**Which of the films that contain titanium reaches a given ionisation energy**

This section searches 8 films that contain titanium for an ionisation energy of 4.23 eV within 0.09 eV. Each candidate is calculated in turn with PBE in Quantum ESPRESSO.

The following table shows the mean nearest-neighbour distance of each candidate, taken from earlier calculations.

```
candidate	crystal structure	film	mean nearest-neighbour distance (Å)
Sc2TiSiO7(010)	Cm	8.8 Å	1.7822
MgTiCu2O4(010)	C2/m	4.6 Å	1.8543
TiSiO4(010)	Cmmm	12.7 Å	1.8164
TiVO4(010)	Cmmm	6.6 Å	1.8472
Sr2HfTiO6(100)	I4/m	5.7 Å	2.0267
HfTiSe4(010)	P2_1/m	7.7 Å	2.4713
TiPtSi(110)	half-Heusler	8.3 Å	2.4781
Ti2PBr(11-20)	P-6m2	5.0 Å	2.4644
```

Earlier results for films that contain titanium show that those with a larger mean nearest-neighbour distance mostly have a lower ionisation energy. This guides the choice of candidates.

1. The first candidate is TiVO4(010), and its ionisation energy comes out as 5.25 eV.
2. The value exceeds the target, so we move to Sr2HfTiO6(100), whose mean nearest-neighbour distance of 2.0267 Å is larger. It gives 5.34 eV.
3. The result for Sr2HfTiO6(100) goes against the rule of thumb and away from the target, showing that the mean nearest-neighbour distance does not settle the question alone. Since the result is too high, the next candidate has a larger mean nearest-neighbour distance. We choose Ti2PBr(11-20) (2.4644 Å) and obtain 4.20 eV.

The value lies within the tolerance, so this is the crystal in question and no further candidates need checking.